Using GPAW with r2SCAN, the ionisation energy is calculated for candidates from 9 films with (001) faces, one at a time, until one reaches 3.4 eV within 0.1 eV.

The band gap of each candidate is known from earlier calculations and is listed below.

```json
[
  {"candidate": "NaCl(001)", "crystal structure": "rock salt", "film": "14.0 Å", "band gap (eV)": 5.9},
  {"candidate": "KHgSe(001)", "crystal structure": "C2/m", "film": "21.7 Å", "band gap (eV)": 1.1},
  {"candidate": "LiH(001)", "crystal structure": "rock salt", "film": "10.1 Å", "band gap (eV)": 2.9},
  {"candidate": "InI(001)", "crystal structure": "Cmcm", "film": "7.0 Å", "band gap (eV)": 2.2},
  {"candidate": "BaCl2(001)", "crystal structure": "Pnma", "film": "14.0 Å", "band gap (eV)": 5.8},
  {"candidate": "TiO2(001)", "crystal structure": "P2_1/c", "film": "10.0 Å", "band gap (eV)": 3.2},
  {"candidate": "YVO4(001)", "crystal structure": "I4_1/a", "film": "8.3 Å", "band gap (eV)": 3.1},
  {"candidate": "AuTeI(001)", "crystal structure": "P2_1/c", "film": "14.3 Å", "band gap (eV)": 1.1},
  {"candidate": "CaZnF4(001)", "crystal structure": "I4_1/a", "film": "8.2 Å", "band gap (eV)": 5.8}
]
```

Earlier results for films with (001) faces show that those with a larger band gap mostly have a higher ionisation energy, and this guides the choice of candidates.

The first candidate is LiH(001), whose ionisation energy comes out at 4.3 eV. Since the result is above the target, InI(001) is chosen next for its smaller band gap of 2.2 eV. Its result is 5.5 eV. With InI(001) the value drifted away from the target instead of approaching it. This indicates that the band gap is not the whole story, and the search continues. With the value above the target, a candidate with a smaller band gap is needed, and KHgSe(001) (1.1 eV) gives 3.4 eV. This meets the target of 3.4 eV to within tolerance, and the search among the crystals ends.